Task: find which of 8 films with (010) faces that contain germanium has an ionisation energy of 4.92 eV, within 0.08 eV. Ionisation energy calculated one candidate at a time with HSE06 in VASP 6.6.1. Structures relaxed beforehand with PBEsol.

Candidates with their band gap, as calculated before:

| candidate | crystal structure | film | band gap (eV) |
|---|---|---|---|
| SiGe3(010) | Imm2 | 6.5 Å, H-capped | 1.580 |
| Ge3TeSeS(010) | Cm | 4.0 Å | 1.540 |
| TiGeO4(010) | Cmmm | 9.6 Å | 2.305 |
| Ge2SnTe2Se(010) | Cm | 4.2 Å | 1.078 |
| ZnGeN2(010) | Pna2_1 | 12.8 Å | 2.930 |
| SiGe3Sn2(010) | Cm | 8.4 Å, H-capped | 1.678 |
| Si3GeC2(010) | Cc | 15.2 Å | 0.344 |
| Ge3SnTe4(010) | Cm | 10.6 Å | 0.705 |

Earlier results for films with (010) faces that contain germanium show that a larger band gap mostly goes with a higher ionisation energy. This guides the choice of candidates here. ZnGeN2(010) first. Result 6.84 eV. Too high, so the search moves to a smaller band gap. SiGe3Sn2(010), with 1.678 eV, gives 4.91 eV. This crystal fits. No further candidates checked.